**Finding the share of Se replaced by S that gives PtSe2 (single layer) the wanted band gap**

Question: at which share of Se replaced by S does PtSe2 (single layer) reach a band gap of 1.698 eV, to within 0.010 eV? The answer comes from r2SCAN calculations run in VASP 6.6.1. All geometries were relaxed with PBE first, and the values here were calculated on those. Runs exist for 33.3, 66.7, 83.3 and 100 % and for no other settings.

At 66.7 %, the first result is 1.816 eV.

The target is lower than that, but one point isn't enough to know which way to go. A run at 33.3 % gives 1.701 eV. This lands within the tolerance around the target of 1.698 eV, so no further runs are needed.